### Solution sheet: shear strain between [100] and [010] and the minimum optical phonon frequency of AuPd2 (Immm)

Task: find the shear strain between [100] and [010] at which AuPd2 (Immm) has a minimum optical phonon frequency of 100 cm⁻¹, within 1 cm⁻¹. The runs use PBEsol in the unnamed plane-wave code. The available settings are 0, +2.25, +4.5 and +6.75 %, and no others.

The first run is at 0 %. It gives 105 cm⁻¹. The first value was too high, and it came from an end setting. Only one direction is open. The next run uses +4.5 % and gives 100 cm⁻¹. This meets the target 100 cm⁻¹. No further runs are needed.